# Biaxial strain in the (001) plane as a control on the in-plane stress of FeNi2Pt3 (P2/m)

This search looks for the biaxial strain in the (001) plane that brings the in-plane stress of FeNi2Pt3 (P2/m) to 6.6 GPa within 0.7 GPa. All runs use PBEsol in VASP. Runs are possible at -1.6, -0.8, +0.8 and +1.6 % only, so the answer has to be one of these settings.

The first run, at −0.8 %, gives −3.7 GPa. With the value too low, the choice of the next setting follows from the fact that more stretching needs more tensile stress. It is +1.6 %, with a result of 6.8 GPa. That result lies close enough to 6.6 GPa, so no further run is needed. By interpolating between the runs, the setting that gives exactly 6.6 GPa comes to about +1.554 %.